Which of the crystals of three elements has the wanted maximum zone-centre phonon frequency without LO shift?

The goal is a maximum zone-centre phonon frequency without LO shift of 540 cm⁻¹, within 10 cm⁻¹. The candidates are 10 crystals of three elements. We calculate them one after the other with PET-OMAD-S, using UPET. For each candidate, the mean nearest-neighbour distance is known from earlier work. Here are the values.

```
candidate         structure  mean nearest-neighbour distance (Å)
ZnSiSb2               I-42d                               2.5953
HfMoN2                P-3m1                               2.2116
MgAg6Cl8              Fm-3m                               2.6200
TiNb2Re                P2/m                               2.7045
RbBiO3     cubic perovskite                               2.3020
ZrTiGe2                Pmmn                               2.6490
Pb10SeS9               C2/m                               2.9424
TaGaCu2             Heusler                               2.6063
Zr3Ni3Sb4             I-43d                               2.5913
MgCuSn         half-Heusler                               2.6629
```

Which candidate comes next? For crystals of three elements, earlier results help. A larger mean nearest-neighbour distance there mostly means a lower maximum zone-centre phonon frequency without LO shift.

1. First we calculate RbBiO3. Its maximum zone-centre phonon frequency without LO shift is 494 cm⁻¹.
2. This is too low. So we pick a crystal with a smaller mean nearest-neighbour distance: HfMoN2, with 2.2116 Å. It gives 540 cm⁻¹.

This matches the target of 540 cm⁻¹. The search ends here.